TiNb3O8 (Cmmm): steering its volume per atom with the strain along [010] under uniaxial stress

Calculations with PBE in GPAW are used to find the strain along [010] under uniaxial stress at which the volume per atom of TiNb3O8 (Cmmm) comes to 11.38 Å³, within 0.01 Å³. The available runs cover -4.5, -3, -1.5 and 0 % and nothing in between.

The first run, at 0 %, gives 11.62 Å³. So far the result is too high, and stretching a crystal usually gives it more volume. That points the search toward -3 %, where the value becomes 11.45 Å³. A straight line through the last two runs reaches the target at about -4.2 %. The nearest available setting is -4.5 %, which gives 11.38 Å³. This result falls inside the tolerance, and the search stops here.

The following table collects each run described so far, from first to last.

| strain (%) | volume per atom (Å³) |
|---|---|
| 0 | 11.62 |
| -3 | 11.45 |
| -4.5 | 11.38 |